Using PBEsol in VASP 6.6.1, we work through 11 crystals that contain mercury, one at a time, in search of an effective hole mass of 0.18 mₑ within 0.02 mₑ.

For each candidate, the band gap is already known from earlier calculations:

| candidate | structure | band gap (eV) |
|---|---|---|
| ZnHgS2 | Pmn2_1 | 0.46 |
| BeHgS2 | P3m1 | 0.76 |
| MgZn2Hg2Te5 | I-4m2 | 0.34 |
| ZnHgSiSe2S2 | P-4 | 1.10 |
| Hg2Pb6Se5S3 | Pm | 0.72 |
| Mg2ZnHgTe4 | Cm | 0.88 |
| MgHgW2O8 | P2 | 2.37 |
| Mg3HgSe4 | Pm | 1.15 |
| Mg3HgTe2SeS | P3m1 | 0.51 |
| Be3HgSe2S2 | R3m | 0.44 |
| AgAu3Hg4Te4I4 | Pm | 0.43 |

Earlier results establish a rule that holds for crystals that contain mercury: the band gap and the effective hole mass mostly rise together. This rule steers the search.

We calculate Mg2ZnHgTe4 first and obtain 0.28 mₑ. The result is too high. A smaller band gap points to BeHgS2, with 0.76 eV, and the calculation gives 0.35 mₑ. Contrary to the rule of thumb, BeHgS2 takes the result further from the target, which shows that the band gap is not all that counts. To bring the result down, we take a crystal with a smaller band gap, namely Mg3HgTe2SeS at 0.51 eV. Its result is 0.21 mₑ. A straight line through the last two results puts the target at a band gap of about 0.46 eV. Of the remaining candidates, ZnHgS2 comes closest, with 0.46 eV, and gives 0.19 mₑ. We reach the target with ZnHgS2, at 0.19 mₑ, after four runs.